An effective electron mass of 0.455 mₑ, within 0.010 mₑ, is looked for among 11 crystals that contain aluminium. Candidates are calculated singly with r2SCAN+rVV10 in VASP. All structures had been relaxed beforehand, with PBEsol. The minimum direct gap of each candidate, known from earlier calculations, is listed in the table below.

\begin{tabular}{lrr}
\hline
candidate & structure & minimum direct gap (eV) \\
\hline
AlGa5N6 & P3m1 & 2.55 \\
AlGaInN3 & Cm & 1.73 \\
Al5GaN6 & P3m1 & 3.98 \\
LaLu2AlO6 & I4/m & 2.95 \\
Al2SiO5 & Pnnm & 5.44 \\
LaAlO3 & Imma & 4.36 \\
AlIn2AsP2 & P3m1 & 1.51 \\
Al4Sb2AsP & Cm & 1.29 \\
Y2Sc2AlN5 & R3m & 1.38 \\
LuAl2BiO6 & P4/mmm & 3.27 \\
AlInO3 & P6\_3/mmc & 3.27 \\
\hline
\end{tabular}

Among crystals that contain aluminium, a larger minimum direct gap has mostly been found together with a larger effective electron mass in earlier results. The choice of the next candidate was guided by this. The first candidate is Al4Sb2AsP, for which 0.336 mₑ is obtained. Too low a value is found, so the search moves to a larger minimum direct gap. For AlGa5N6, with 2.55 eV, 0.206 mₑ is obtained. The result for AlGa5N6 moved away from the target, against the rule of thumb, so the minimum direct gap is not all that counts. The search is continued. Since the value is too low, a larger minimum direct gap is looked for. Al2SiO5 (5.44 eV) is chosen and gives 0.460 mₑ. Since the result lies within the tolerance of the target, the search among the crystals is ended here, after three runs.